The strain normal to the plane of MgZnO2 (Cm) is to be brought to -1.91 %, within 0.20 %, by a suitable choice of biaxial strain in the (001) plane. The calculations use rigid-ion Morse in LAMMPS. Only the settings -1.6, -0.8, +0.8 and +1.6 % are available for runs.

The first run, at +0.8 %, gives -0.94 %. It is known that a crystal that is stretched in a plane usually gets thinner across it. As the value obtained so far is too high, the search moves to +1.6 %, and the result there is -1.94 %. This meets the target of -1.91 % within the tolerance, and no further runs are needed. Interpolated between the runs, the setting that gives exactly -1.91 % is close to +1.576 %.